This workflow searches 9 crystals of space group P4_12_12 for a band gap of 3.127 eV, accepting results within 0.100 eV. Each candidate is calculated in turn with PBEsol in GPAW.

Each candidate's formation energy has already been calculated. The values are summarised in the table below.

```
candidate  formation energy (eV/atom)
GeF2                            -2.07
ZnP2                            -0.25
ZnP4                            -0.11
NaFeO2                          -1.47
TiO2                            -2.99
HgP4                             0.04
CdP4                            -0.08
SnF2                            -2.24
GeS2                            -0.29
```

Among crystals of space group P4_12_12, a higher formation energy has mostly gone with a smaller band gap in earlier results. The search uses this to decide which candidate to try.

The first candidate is GeS2, with a calculated band gap of 1.653 eV. Too low. The next choice is NaFeO2, whose formation energy of -1.47 eV/atom is lower, and it yields 1.430 eV. Against the rule of thumb, NaFeO2 takes the value further from the target. Clearly the formation energy is not all that matters, and the search goes on. Since the value is too low, TiO2 is tried next because of its lower formation energy of -2.99 eV/atom. Its result is 3.307 eV. Too high. The next choice is SnF2, whose formation energy of -2.24 eV/atom is higher, and it yields 3.079 eV. This crystal meets the target of 3.127 eV, which concludes the search after four runs.